## Effect of pressure on the lattice parameter a of GaTlBi2 (P4/mmm)

The target is a lattice parameter a of 4.81 Å for GaTlBi2 (P4/mmm), within 0.01 Å. To find the pressure that gives it, runs with revPBE in SIESTA were made. Only the following settings are available for the runs: 0, 1.5, 3 and 6 GPa.

With the first setting, 6 GPa, the value is 4.74 Å. It is known that pressure usually shortens the lattice parameters. As the current value is too low, the next setting is 1.5 GPa, and it gives 4.86 Å.

A straight line through the last two runs reaches the target at about 3.4 GPa. The nearest available setting is 3 GPa, which gives 4.82 Å. That is close enough to 4.81 Å, so the search stops after three runs.